The question is at which biaxial strain in the (010) plane the mean nearest-neighbour distance of VW3 (Cmmm) reaches 2.678 Å, within 0.002 Å. I approached it with PET-OMAD-S calculations in UPET 0.3.1. Please keep in mind that only 0, +0.8, +1.6 and +2.4 % can be computed. Intermediate settings are not accessible.

At 0 %, the calculation gives 2.646 Å. At this point the result is too low. It is known that stretching a crystal usually moves its atoms apart, so the search moves to +0.8 %. This gives 2.662 Å. Linearly, the target would be reached at about +1.60 %. The nearest setting available is +1.6 %, and it yields 2.678 Å. This meets the target within the tolerance. The search is complete after three runs.